A strain normal to the plane of 0.4 %, within 0.1 %, was sought for Si3GeO8 (C2/m) by varying the biaxial strain in the (100) plane. All runs were performed with rigid-ion Morse in LAMMPS. Only the values -1, -0.5, +0.5 and +1 % can be sampled in the calculations.

Initially, a value of -0.8 % was obtained at +1 %. Because a crystal that is stretched in a plane usually gets thinner across it, a value that is too low indicates on which side the next setting should lie. Accordingly, -0.5 % was tried, with a result of 0.4 %. This result is within the tolerance, so the search was concluded.